The question is: what pressure brings the lattice parameter a of InSbS4 (Cmmm) to 8.10 Å, to within 0.02 Å? The calculations use PBEsol in the unnamed plane-wave code. For this question, the set of allowed settings is fixed: 0, 2, 4, 6 and 8 GPa.

At 0 GPa, the first run gives 8.34 Å. The next run uses 2 GPa and gives 8.25 Å. This choice follows from two facts: the value so far is too high, and pressure usually shortens the lattice parameters. A linear estimate from the last two runs puts the target near 5.3 GPa. We use the closest available setting, 6 GPa. It gives 8.10 Å. This result is within the tolerance, and the search ends after three runs.